Task: find the thickness of a film with (11-20) faces at which Hg2SeS (P3m1) has an electron affinity of 4.91 eV, give or take 0.05 eV. Each run uses PBEsol in GPAW. The structures were relaxed beforehand with r2SCAN. Calculations can be run at 4.2, 6.4, 8.5 and 10.6 Å, and at no other setting.

The first run is at 6.4 Å. It gives 4.56 eV. The result lies below the target, and one run gives no direction. So we also run at 8.5 Å, which gives 4.64 eV. The change was in the right direction but too small. At 10.6 Å, further along, we get 4.93 eV. The result falls within the tolerance. No further runs are needed.